Here is how I searched 11 crystals that contain silicon for an effective electron mass of 0.53 mₑ, within 0.01 mₑ. The runs used mBJ in VASP 6.6.1, one candidate at a time. I didn't relax the structures with the method used here. They had been relaxed with r2SCAN beforehand. From earlier calculations, the candidates have the following band gaps.

| candidate | structure | band gap (eV) |
|---|---|---|
| TaIrSi | half-Heusler | 0.96 |
| CaAu2SiS4 | I222 | 1.79 |
| SiGe2SnO8 | Imm2 | 3.64 |
| NaAlSiO4 | P6_3 | 7.72 |
| Si5PbN8 | R-3m | 2.02 |
| RbAlSiO4 | P6_3 | 7.44 |
| KAlSiO4 | P6_3 | 7.58 |
| Si2CO6 | C2 | 8.76 |
| Si5Sn | P2_1/m | 0.78 |
| SiPb2O4 | I4/mmm | 2.43 |
| CsAlSiO4 | P6_3 | 7.16 |

Earlier results for crystals that contain silicon show that those with a larger band gap mostly have a larger effective electron mass. I used that to pick the next candidate. First up was TaIrSi. The result was 0.27 mₑ. Too low. Next was RbAlSiO4, with a larger band gap of 7.44 eV. The result was 0.53 mₑ. This one fits, so I stopped here.